The aim here is to find the strain along [001] under uniaxial stress at which the density of Nb2AsP (Imm2) reaches 7.11 g/cm³ within 0.01 g/cm³, using PBE calculations in Quantum ESPRESSO. Runs are available at -1, 0, +1 and +2 % and at no other settings, which means the setting in question can only be one of these.

At 0 %, the first value obtained is 7.18 g/cm³.

It is known that stretching a crystal usually lowers its density. With the current value too high, this pointed the search toward +2 %, and the run there gave 7.11 g/cm³.

This satisfies the tolerance, and the search is complete.